Adjusting strain along [110] under uniaxial stress to reach a target uniaxial stress in AlP (zinc blende)

The aim is to find the strain along [110] under uniaxial stress at which the uniaxial stress of AlP (zinc blende) reaches −0.83 GPa, within 0.20 GPa, using GFN1-xTB calculations in tblite. At present, the calculations can be carried out at -1.6, -0.8, +0.8 and +1.6 % only.

A first run at +1.6 % comes out at 1.48 GPa. The value so far is too high. Because more stretching needs more tensile stress, the next run uses +0.8 %, which gives 0.76 GPa. The linear estimate through the last two points is about −0.97 %. At −0.8 %, the nearest setting available, the result is −0.81 GPa. This lies within the tolerance, so the search ends here.